Selecting from films with (10-10) faces that contain aluminium by work function

Which of 11 films with (10-10) faces that contain aluminium has a work function of 4.084 eV, within 0.040 eV? The work function is calculated with PBEsol in GPAW, one candidate at a time.

Each candidate's mean nearest-neighbour distance is known from earlier calculations and appears in the following table.

```
candidate,crystal structure,film,mean nearest-neighbour distance (Å)
Al3Pt2(10-10),P-3m1,3.6 Å,2.47
AlCu(10-10),R-3m,4.0 Å,2.48
AlCu2Sn(10-10),–,"7 Å, Al at the surface",2.48
Al3NiCu2(10-10),P-3m1,14.3 Å,2.48
ZnAl4Ga5(10-10),–,"8 Å, Zn at the surface",2.73
LuAl3(10-10),P6_3/mmc,10.5 Å,2.82
Al3CoNi2(10-10),P-3m1,14.0 Å,2.42
Al3Cu(10-10),P-3m1,9.6 Å,2.55
AlP(10-10),NiAs type,12.4 Å,2.48
Al(10-10),hcp,12.3 Å,2.80
Sc2Al(10-10),P6_3/mmc,8.4 Å,2.83
```

Within films with (10-10) faces that contain aluminium, mean nearest-neighbour distance and work function mostly move in opposite directions in earlier results, with a larger mean nearest-neighbour distance giving a smaller work function. This guides which candidate comes next.

Calculated first, ZnAl4Ga5(10-10) gives a work function of 4.178 eV.

That is too high, so a crystal with a larger mean nearest-neighbour distance comes next: Al(10-10), with 2.80 Å. It gives 4.069 eV.

This crystal meets the target within the tolerance, which ends the search.